Here the goal is an in-plane stress of -1.22 GPa for TiH (P4_2/mmc), within 0.30 GPa, and the setting to vary is biaxial strain in the (001) plane. All runs use MACE-MPA-0 in MACE 0.3.16. Keep in mind that calculations could only be done for -2.4, -1.2, +1.2 and +2.4 %.

At -2.4 %, the first calculation comes out at -3.15 GPa. The value so far is too low. Since more stretching needs more tensile stress, the next setting to try is +1.2 %, which gave 1.10 GPa.

Based on a straight line through the previous two runs, about -0.8 % should do it. Running at -1.2 %, the nearest option, gives -1.40 GPa. Close enough: the result is within tolerance, and three runs were needed in total.